Screening crystals of two elements for a target minimum direct gap

The target is a minimum direct gap of 5.80 eV ± 0.20 eV. Among 15 crystals of two elements, candidates are calculated one by one using PBEsol0 (VASP 6.6.1). Input structures were relaxed with r2SCAN in a separate step. Prior values of mean atomic mass for every candidate are given in the table below.

```
candidate,structure,mean atomic mass (u)
NaCl,rock salt,29.22
MgO,P4_2/mnm,20.15
NaBr,rock salt,51.45
ZnS,NiAs type,48.72
NaI,rock salt,74.95
BeO,P4_2/mnm,12.51
ZrO2,fluorite,41.07
CdO,P4_2/mnm,64.20
ZrO2,P4_2/nmc,41.07
NaF,rock salt,20.99
TiO2,Pbcn,26.62
SiO2,C222_1,20.03
HfO2,fluorite,70.16
SiO2,P3_221,20.03
BaO,P4_2/mnm,76.66
```

The selection is guided by earlier results for crystals of two elements: in these, the minimum direct gap mostly falls as the mean atomic mass rises.

The search starts with BeO: 9.74 eV. Since the result is too high, the next candidate has a higher mean atomic mass. NaBr, with 51.45 u, gives 5.99 eV. With this result, the crystal matching the target of 5.80 eV is found.